Which biaxial strain in the (001) plane brings the density of HfTi3Si2Ge2 (Pm) to 6.987 g/cm³, within 0.008 g/cm³? Calculations with r2SCAN, done in VASP, settle this. The choice of setting is limited to -2.25, -1.5, -0.75 and 0 %.

Start at 0 %. The run gives 6.823 g/cm³. The value is too low. We know that stretching a crystal usually lowers its density. So we move to -1.5 %. The result is 6.936 g/cm³.

A linear estimate from the last two runs gives about -2.18 %. The run is made at -2.25 %, the nearest setting. Result: 6.991 g/cm³. This lies within the tolerance. The search is complete after three runs.